It was to be determined at which pressure the minimum direct gap of AlInAs2 (R3m) comes to 0.657 eV within 0.030 eV. Calculations were performed with CP2K at the PBE+D3(BJ) level. For this search, computations are limited to the settings 0, 2, 4 and 8 GPa.

The starting point was 0 GPa, for which 0.491 eV was found.

A value below the target was obtained in the first run, which used a setting at one end of the range. The search is therefore continued on the one remaining side, with 2 GPa. The result is 0.657 eV.

The tolerance is met, and the search is concluded with two runs in total.